**Locating, among point defects in crystals that contain strontium, a crystal of given change in volume per atom**

Which of 12 point defects in crystals that contain strontium reaches a change in volume per atom of -0.7 %, within 0.1 %? To answer this, I computed the change in volume per atom of one candidate at a time with PBEsol in SIESTA 5.4.2.

Table 1 lists the distance to the site's neighbours of each candidate, taken from earlier calculations.

| candidate | crystal structure | defect | mean distance to neighbours (Å) |
|---|---|---|---|
| SrLiIn3P4 | P-43m | 8.33% Cd | 2.62 |
| Sr3SiO | Pnma | 25% P | 2.82 |
| BaSrSi4 | P2/m | Rb-doped, cell of 24 atoms | 3.26 |
| BaSrHf2O6 | Cmmm | 16.7% N | 2.14 |
| Sr2RuSnO6 | I4/m | 16.7% N | 1.99 |
| SrWO4 | I4_1/a | 12.5% N | 1.86 |
| SrLi2 | cubic Laves | La-doped, cell of 48 atoms | 3.71 |
| Ba2SrZr3O9 | P4/mmm | La-doped, cell of 30 atoms | 2.88 |
| SrAg2 | Imma | 12.5% La | 3.51 |
| Sr2HfRuO6 | I4/m | 8.33% N | 1.97 |
| BaSrNb2O6 | P4/mmm | 8.33% F | 2.15 |
| SrCl2 | fluorite | Na-doped, cell of 48 atoms | 2.97 |

Within point defects in crystals that contain strontium, earlier calculations show that the change in volume per atom mostly moves against the distance to the site's neighbours, such that a larger distance to the site's neighbours means a smaller change in volume per atom. The search followed this trend.

1. I began with Na-doped SrCl2 and found a change in volume per atom of -0.5 %.
2. The value exceeds the target. I therefore chose a candidate with a larger distance to the site's neighbours, namely Rb-doped BaSrSi4 (3.26 Å), and obtained 0.8 %.
3. With Rb-doped BaSrSi4, the value went the wrong way, despite the rule of thumb. I conclude that the distance to the site's neighbours is not all that counts, and I continued with the remaining candidates. With the result too high, I selected SrAg2 with 12.5% La, which has a larger distance to the site's neighbours of 3.51 Å. It yielded -0.6 %.

This matches the target of -0.7 % within the tolerance, so the search ended here after three runs.